## Locating the thickness of a film with (10-10) faces that yields a desired mean nearest-neighbour distance for Na3P (P6_3/mmc)

At which thickness of a film with (10-10) faces does the mean nearest-neighbour distance of Na3P (P6_3/mmc) reach 2.80 Å, within 0.01 Å? We answer this with PET-OMat-S calculations in UPET. The accessible settings are restricted to 4.3, 8.5, 12.8 and 17.1 Å.

The search begins at 12.8 Å, with a result of 2.77 Å. This is too low, and one run does not show which direction raises it. A second run at 17.1 Å gives 2.80 Å. No further adjustment is required, as this result meets the tolerance.